Which of 14 single layers has an electron affinity of 2.437 eV, within 0.080 eV? The electron affinity is calculated with r2SCAN+D4 in VASP 6.6.1, one candidate at a time. All crystal structures had been relaxed with PBE+D3(BJ) before these calculations.

From earlier calculations, each candidate has a known band gap:

| candidate | band gap (eV) |
|---|---|
| MgIn2Se4 | 1.272 |
| BiSbTe3 | 1.090 |
| CaHBr | 4.792 |
| Bi2Se3 | 1.275 |
| Sb2Te3 | 0.964 |
| MgAl2S4 | 2.586 |
| Bi2Sb4Te3Se6 | 1.041 |
| Al2SeS | 2.392 |
| Bi3SbTe6 | 1.210 |
| Bi2S3 | 1.456 |
| GaTe | 1.820 |
| Bi2Te3 | 1.368 |
| Bi4Te3S3 | 0.723 |
| Bi2TeSe2 | 1.533 |

Guiding the choice is a trend from earlier results for single layers: those with a larger band gap mostly have a smaller electron affinity. A first calculation, for Bi2TeSe2, returns 4.631 eV. Since the result exceeds the target, CaHBr follows, with a larger band gap of 4.792 eV, and yields 2.407 eV. The search ends here, after two runs: this crystal meets the target, 2.437 eV.